## Finding the biaxial strain in the (100) plane that gives AlGaIn2As4 (Pm) a chosen density

The aim is to find the biaxial strain in the (100) plane at which AlGaIn2As4 (Pm) has a density of 4.965 g/cm³, within 0.020 g/cm³. The runs use PBE in CP2K. The possible settings are -3, -1.5, 0, +1.5 and +3 %. Values between them were not calculated.

The first run, at −3 %, gives 5.086 g/cm³. The last result was too high. In general, stretching a crystal usually lowers its density. This led to 0 % as the next setting, with a result of 4.855 g/cm³. The last two runs define a straight line. It meets the target at about −1.4 %. The next run is at −1.5 %, the nearest setting. The result is 4.969 g/cm³. The value is within the tolerance of the target, so the search stopped.